Search for the biaxial strain in the (001) plane at which TiO2 (P4_2/mnm) reaches a target volume per atom

For TiO2 (P4_2/mnm), the biaxial strain in the (001) plane is varied until the volume per atom is 11.067 Å³ within 0.030 Å³. All runs use PET-OMat-S in UPET 0.3.1. The settings open to calculation are -1.2, 0, +1.2 and +2.4 %, and no others.

First run at +1.2 %: 10.880 Å³. So far the result is too low, and because stretching a crystal usually gives it more volume, the search moves to +2.4 %: 11.072 Å³. This meets the target within the tolerance. The search ends after two runs.